Search among crystals that contain bismuth for a given volume per atom

Goal: among 12 crystals that contain bismuth, find one with a volume per atom of 25.414 Å³ within 0.900 Å³. The volume per atom is computed with r2SCAN+rVV10 in VASP 6.6.1 for one candidate after another. The table below gives the known mean atomic mass of each candidate.

| candidate | structure | mean atomic mass (u) |
|---|---|---|
| LuIn2Bi2As | P-6m2 | 149.58 |
| RbBi2 | cubic Laves | 167.81 |
| Ge2BiSbTe5 | P3m1 | 123.78 |
| VBiC2 | P6_3mc | 70.99 |
| LiHf2BiO6 | Fm-3m | 66.89 |
| Bi3SbTe2Se2S2 | Cm | 122.60 |
| NaHf2BiO6 | Fm-3m | 68.49 |
| AgBiTe2 | R3m | 143.01 |
| Ge2Bi2Se5 | P-3m1 | 106.45 |
| AlGaBiP | Pmm2 | 84.16 |
| LaPbBi2 | P4/mmm | 191.02 |
| In3Ge2BiTe8 | Pm | 122.82 |

For crystals that contain bismuth, earlier results link a higher mean atomic mass to a larger volume per atom in most cases. That guided which candidate I took.

First run: VBiC2, giving 17.231 Å³. That is too low, so the next candidate should have a higher mean atomic mass. I chose Bi3SbTe2Se2S2, whose mean atomic mass is 122.60 u. It gives 29.808 Å³. The straight line through the last two results meets the target near a mean atomic mass of 104.57 u, so I ran Ge2Bi2Se5, whose mean atomic mass of 106.45 u is the closest left. It gives 25.923 Å³. This crystal meets the criterion, so I stopped after three runs.